Matching a target minimum direct gap among crystals of three elements

The aim was to find which of 12 crystals of three elements had a minimum direct gap of 4.8 eV, within 0.2 eV. The minimum direct gap was calculated with PW91 in GPAW 26.7.0, one candidate at a time. Before these calculations, all structures had been relaxed using PBE. The candidates and their known values of mean atomic mass were as follows.

```json
[
  {"candidate": "ZnSiCl6", "structure": "R-3", "mean atomic mass (u)": 38.3},
  {"candidate": "ZrHf2O6", "structure": "C222", "mean atomic mass (u)": 60.5},
  {"candidate": "ScPO4", "structure": "I4_1/amd", "mean atomic mass (u)": 23.3},
  {"candidate": "LiTaO3", "structure": "R-3", "mean atomic mass (u)": 47.2},
  {"candidate": "Zn3HgS4", "structure": "P3m1", "mean atomic mass (u)": 65.6},
  {"candidate": "WSBr", "structure": "F-43m", "mean atomic mass (u)": 98.6},
  {"candidate": "Bi2SeO2", "structure": "I4/mmm", "mean atomic mass (u)": 105.8},
  {"candidate": "In2Si2O7", "structure": "C2/m", "mean atomic mass (u)": 36.2},
  {"candidate": "GaCuO2", "structure": "P6_3/mmc", "mean atomic mass (u)": 41.3},
  {"candidate": "MgPb2Br6", "structure": "P-3m1", "mean atomic mass (u)": 102.0},
  {"candidate": "Hf3Ge3N8", "structure": "R3", "mean atomic mass (u)": 61.8},
  {"candidate": "Rb2PtC2", "structure": "P-3m1", "mean atomic mass (u)": 78.0}
]
```

For crystals of three elements, earlier results showed that the minimum direct gap was mostly smaller where the mean atomic mass was higher. The search made use of this.

Hf3Ge3N8 was calculated first and gave 1.2 eV. The result fell short of the target, and ScPO4, whose mean atomic mass was 23.3 u, was chosen for its lower mean atomic mass. It gave 4.7 eV. This crystal met the tolerance, and the search stopped after two runs.